Selecting one of the crystals that contain iron by its volume per atom

The question here is which of 13 crystals that contain iron has a volume per atom of 14.057 Å³, to within 0.300 Å³. I calculated the volume per atom of the candidates one after another with PBE, using SIESTA 5.4.2.

The table below gives the known mean atomic mass of every candidate.

<table>
<tr><th>candidate</th><th>structure</th><th>mean atomic mass (u)</th></tr>
<tr><td>Fe4Co2NiPt</td><td>C2/m</td><td>74.38</td></tr>
<tr><td>VFeO4</td><td>Cmmm</td><td>28.46</td></tr>
<tr><td>BeFeNi2</td><td>P4/mmm</td><td>45.56</td></tr>
<tr><td>Fe2NiMo2Si4</td><td>P3m1</td><td>52.74</td></tr>
<tr><td>V3FeSi4</td><td>R3</td><td>40.13</td></tr>
<tr><td>FeNi2Pt</td><td>Pmm2</td><td>92.08</td></tr>
<tr><td>Fe3Co2Pt</td><td>P-3m1</td><td>80.08</td></tr>
<tr><td>Zn3FeC4</td><td>Immm</td><td>37.50</td></tr>
<tr><td>FeCuH4</td><td>Cmmm</td><td>20.57</td></tr>
<tr><td>Fe4Co3Ni</td><td>P4/mmm</td><td>57.36</td></tr>
<tr><td>Fe3PdPt</td><td>P4mm</td><td>93.81</td></tr>
<tr><td>FeAgAs</td><td>P4/nmm</td><td>79.55</td></tr>
<tr><td>LaFePtGe2</td><td>I-4m2</td><td>107.02</td></tr>
</table>

For crystals that contain iron, previous results indicate that the volume per atom is mostly larger when the mean atomic mass is higher. This guided my selection.

I began with V3FeSi4 and found a volume per atom of 12.820 Å³. That is too low. Moving to a higher mean atomic mass, I calculated Fe2NiMo2Si4, whose mean atomic mass is 52.74 u, and found 14.069 Å³. This agrees with 14.057 Å³ within the tolerance, so no further candidates needed to be examined.